## Crystals that contain aluminium: finding a crystal by its band gap

Here the target is a band gap of 0.939 eV, within 0.200 eV. There are 13 crystals that contain aluminium to choose from. We work through them one at a time with PW91 in FLEUR. The structures were relaxed beforehand with PBE. We start from the mean atomic mass, which is known for all candidates:

| candidate | structure | mean atomic mass (u) |
|---|---|---|
| Sc2AlN3 | P-3m1 | 26.5 |
| Al3InN4 | C2/m | 31.5 |
| HfNbAlC | P-3m1 | 77.6 |
| AlPb2BiO6 | Fm-3m | 74.6 |
| LiAlF4 | R-3m | 18.3 |
| ScZnAlPd | F-43m | 60.9 |
| AlCuTe2 | I-42d | 86.4 |
| AlInTe2 | R-3m | 99.3 |
| Al4As2S3 | P-6m2 | 39.3 |
| AlSb | wurtzite | 74.4 |
| AlGa2SbAs2 | P3m1 | 73.0 |
| NbAlO4 | P-4m2 | 30.6 |
| LaYAl2O6 | R32 | 37.8 |

Among crystals that contain aluminium, a higher mean atomic mass mostly goes with a smaller band gap. We use this to choose the next candidate. Our first choice is LiAlF4. The calculation gives 6.470 eV. This is above the target. Next comes AlCuTe2, whose mean atomic mass is higher: 86.4 u. It gives 0.991 eV. This is the crystal we were looking for.